The aim is to find the biaxial strain in the (0001) plane at which LuYSe2F2 (R-3m) has a maximum zone-centre phonon frequency without LO shift of 404.5 cm⁻¹, within 0.9 cm⁻¹. Method: PBE in the unnamed code. Runs are possible only at the following settings: -1.6, -0.8, 0, +0.8 and +1.6 %.

At 0 % the result is 414.1 cm⁻¹.
The value is above the target. With one run the direction is unknown, so a second run follows at +1.6 %. It gives 404.9 cm⁻¹.
This is within the tolerance of the target, so the search ends.